GeS2 (I-42d): choice of biaxial strain in the (001) plane for a target volume per atom

At what biaxial strain in the (001) plane does the volume per atom of GeS2 (I-42d) reach 24.34 Å³, within 0.05 Å³? Calculations with HISS in the unnamed plane-wave code answer this. No setting other than -1.5, 0, +1.5 and +3 % is open for a run.

The first run, at 0 %, gives 23.95 Å³. A value that is too low calls for a change of setting. It is known that stretching a crystal usually gives it more volume. This points to +3 %. With +3 %, the value is 24.66 Å³.

By a straight line through the last two results, the target lies at about +1.6 %. +1.5 % is the nearest setting that can be used. It gives 24.31 Å³. That is within the allowed distance from 24.34 Å³. The search is complete.